# Finding a crystal with a chosen mean nearest-neighbour distance among crystals of space group P1

This search looks among 10 crystals of space group P1 for one whose mean nearest-neighbour distance is 1.2218 Å within 0.0300 Å, calculating candidates one by one with PET-MAD-S 1.6+D3(BJ) in UPET 0.3.1.

Each candidate's mean atomic mass, already known, appears in the table below.

\begin{tabular}{lr}
\hline
candidate & mean atomic mass (u) \\
\hline
Zr2Br5Cl3 & 68.83 \\
AlGa4Sb3AsP & 77.71 \\
MgZn3Si2Ge2N8 & 33.37 \\
Nb2Br3Cl5 & 60.28 \\
Al2Ga8Sb6AsP3 & 75.51 \\
Al2Ga8Sb6As3P & 79.90 \\
Sc5Ga2InN8 & 36.94 \\
Al4Cu4TeSe3S4 & 53.43 \\
H2SeO3 & 21.50 \\
ZrHfBr7Cl & 86.45 \\
\hline
\end{tabular}

For crystals of space group P1, earlier results indicate that the mean nearest-neighbour distance is mostly larger where the mean atomic mass is higher, and the search made use of this.

The first candidate is ZrHfBr7Cl, whose mean nearest-neighbour distance comes out as 2.5241 Å. Since the result lies above the target, we turn to a crystal with a lower mean atomic mass, namely H2SeO3 (21.50 u), which yields 1.2101 Å. This is the crystal that was sought, and the search ends here.